Suppose we want the mean nearest-neighbour distance of Al4GaP5 (Cm) to be 2.3345 Å, within 0.0020 Å. At which biaxial strain in the (001) plane does this happen? We find out through calculations with PET-OMAD-S+D3(BJ), run in UPET. Only -2, -1, 0, +1 and +2 % are available as settings for the runs, and any answer must be chosen from among them.

Our first calculation, at +2 %, yields 2.3555 Å. With a value that is too high, we can use what physics tells us to pick the next setting. In this case stretching a crystal usually moves its atoms apart, which points toward 0 %, and that setting gives 2.3441 Å. A straight line through the last two runs reaches the target at about -1.7 %. The nearest setting available is -2 %, and it gives 2.3224 Å. If we draw a straight line through the two most recent results, it meets the target near -0.9 %. We therefore run at -1 %, the closest available setting, and get 2.3336 Å. The result lies within the tolerance, which means the search is finished. Reaching 2.3345 Å took four runs.